Among 11 crystals of space group P4/nmm that contain selenium, we look for one with a volume per atom of 24.1 Å³, to within 0.2 Å³. Calculations use rev-vdW-DF2 in VASP 6.6.1, one candidate per run. For each candidate, the mean atomic mass is known in advance:

```
candidate,mean atomic mass (u)
CsLiSe,72.9
ZnSe,72.2
MgSn2Se3,83.1
NaAgSe,69.9
Pb2SeS,131.4
Bi2Se2O,118.4
CdSnTeSe,109.4
SnSe,98.8
CuSe,71.3
SnPbTeSe,133.1
KLiSe,41.7
```

The choice is guided by earlier results for crystals of space group P4/nmm that contain selenium, where a higher mean atomic mass mostly went along with a larger volume per atom.

1. The calculation for CuSe, our first candidate, gives a volume per atom of 18.9 Å³.
2. Because the result is too low, Bi2Se2O is calculated next. Its mean atomic mass of 118.4 u is higher, and it yields 24.3 Å³.

The search is complete: Bi2Se2O gives 24.3 Å³, found in two runs.